For IrO2 (rutile), the question is which biaxial strain in the (001) plane brings the maximum zone-centre phonon frequency without LO shift to 749 cm⁻¹ within 3 cm⁻¹. Calculations with PBEsol in VASP were used to find out. Because the available runs cover just -1.5, -0.75, 0, +0.75 and +1.5 %, the question can only be answered to the resolution of these settings.

I started at −1.5 %, which gives 793 cm⁻¹.

The first run used the setting at one end of the available range, and the value it gave was too high. This meant that only the settings on one side of it were left to try, so the next run used −0.75 %, which gave 774 cm⁻¹.

The last two runs, joined by a straight line, point to about +0.24 %. At 0 %, the closest setting to that, the value is 758 cm⁻¹.

A straight line through the last two runs reaches the target at about +0.42 %. The nearest available setting is +0.75 %, which gives 743 cm⁻¹.

Although 749 cm⁻¹ falls between the results for the adjacent settings 0 % and +0.75 %, neither result is within the tolerance, so no suitable setting was found. The best available is +0.75 %, which gives 743 cm⁻¹. A linear estimate between the two places the target at about +0.45 %.